Suppose we need a crystal with a minimum direct gap of 1.2 eV, within 0.1 eV, and we have 10 crystals of space group P1 to choose from. The minimum direct gap is calculated with PBE in VASP 6.6.1, one candidate at a time. For each candidate we also know the mean nearest-neighbour distance from previous calculations. These values are collected in the following table.

| candidate | mean nearest-neighbour distance (Å) |
|---|---|
| Si2GeSn3S12 | 2.250 |
| Al3Ga5O12 | 1.923 |
| Si5Ge7P16 | 2.289 |
| ScAgTeS | 2.572 |
| Mg2Zn2TeSeS2 | 2.453 |
| Zr2N2O | 2.091 |
| Mg4Si2GeSnN8 | 1.879 |
| WO3 | 1.827 |
| Li2Sc2SiGe3O12 | 1.785 |
| Mg4Hf2SiSnN8 | 1.976 |

A helpful pattern comes from earlier results for crystals of space group P1: when the mean nearest-neighbour distance is larger, the minimum direct gap is mostly smaller. We use this to decide where to look. For Li2Sc2SiGe3O12, the first candidate, the result is 4.0 eV. This is too high, so we next try a crystal with a larger mean nearest-neighbour distance: Mg2Zn2TeSeS2, whose mean nearest-neighbour distance is 2.453 Å. It gives 1.4 eV. From a linear estimate based on the last two results, the target lies at a mean nearest-neighbour distance of about 2.504 Å. Among those left, ScAgTeS is nearest (2.572 Å) and gives 1.3 eV. With this result we have found the crystal we were after, and no further calculations are needed. In total, the search for 1.2 eV took three runs.